## Selecting a crystal from crystals that contain tantalum by its mean nearest-neighbour distance

Which of 11 crystals that contain tantalum has a mean nearest-neighbour distance of 2.511 Å, within 0.020 Å? We calculate the mean nearest-neighbour distance one candidate at a time with PBEsol in GPAW.

The following table collects the mean atomic mass, which is known in advance for all candidates.

```
candidate,structure,mean atomic mass (u)
TaW3Si6Ge2,Cm,87.2
Ta5V,P2/m,159.3
TaAg3Se4,P-43m,102.6
Ta3CN2,Pmm2,97.1
Zr2TaC3,Immm,66.6
TaNbN2,Imm2,75.5
TaWMo2As6,Cm,100.6
TaRuGe,P-6m2,118.2
TaP2,C2/m,81.0
TaNb2C3,Immm,67.1
ZrTaN2,P4/mmm,75.0
```

For crystals that contain tantalum, earlier results indicate that the mean nearest-neighbour distance is mostly larger where the mean atomic mass is higher, and the search made use of this.

The first calculation, for Ta5V, yields 2.762 Å. The value exceeds the target, so the next candidate has a lower mean atomic mass. This is TaRuGe, with 118.2 u, and it gives 2.585 Å. From the last two results, a linear estimate suggests a mean atomic mass of about 101.0 u. Among the remaining crystals, TaWMo2As6 (100.6 u) lies nearest and gives 2.526 Å. Its value matches the target of 2.511 Å within the tolerance, so this crystal is the one the search was looking for.